**Crystals of space group Fm-3m that contain palladium: selection by density of states near the Fermi level**

Among 12 crystals of space group Fm-3m that contain palladium, one is sought whose density of states near the Fermi level lies within 0.050 states/eV per atom of 1.617 states/eV per atom. The density of states near the Fermi level is obtained candidate by candidate from PBEsol calculations in VASP.

Earlier calculations give the volume per atom of every candidate, as set out in the following table.

<table>
<tr><th>candidate</th><th>volume per atom (Å³)</th></tr>
<tr><td>Pd3Sn</td><td>15.75</td></tr>
<tr><td>Co3Pd</td><td>11.77</td></tr>
<tr><td>Pd7Sb</td><td>15.15</td></tr>
<tr><td>Na2AgPdF6</td><td>15.28</td></tr>
<tr><td>Cs2AgPdF6</td><td>16.81</td></tr>
<tr><td>Fe3Pd</td><td>12.39</td></tr>
<tr><td>Rb2AgPdF6</td><td>16.05</td></tr>
<tr><td>Ni7Pd</td><td>10.98</td></tr>
<tr><td>Ni3Pd</td><td>11.62</td></tr>
<tr><td>Ba2PdWO6</td><td>13.75</td></tr>
<tr><td>K2AgPdF6</td><td>15.69</td></tr>
<tr><td>PdPt3</td><td>15.02</td></tr>
</table>

Within crystals of space group Fm-3m that contain palladium, earlier work shows that a lower density of states near the Fermi level is mostly found together with a larger volume per atom, and candidates are chosen accordingly.

The first candidate is Rb2AgPdF6, with a density of states near the Fermi level of 0.372 states/eV per atom. With the result below the target, Ni7Pd follows, having a volume per atom of 10.98 Å³, which is smaller. Its result is 1.623 states/eV per atom. With the target of 1.617 states/eV per atom met within the tolerance, the search ends here, after two runs, with this crystal.